**Finding the pressure that gives AlB3N4 (Imm2) a target lattice parameter a**

We want to find the pressure at which AlB3N4 (Imm2) has a lattice parameter a of 2.6222 Å, to within 0.0005 Å, using r2SCAN+rVV10 in the unnamed plane-wave code. Runs are only possible at the following settings: 0, 1, 2 and 4 GPa.

Starting from 0 GPa, the result is 2.6333 Å. Our current value is too high. Physics points the way here: pressure usually shortens the lattice parameters. Following that, we moved to 2 GPa and obtained 2.6277 Å. From a straight line through the previous two points, the target should lie at roughly 4.0 GPa. Running at the nearest setting, 4 GPa, gives 2.6225 Å. This meets the tolerance, and the search is finished.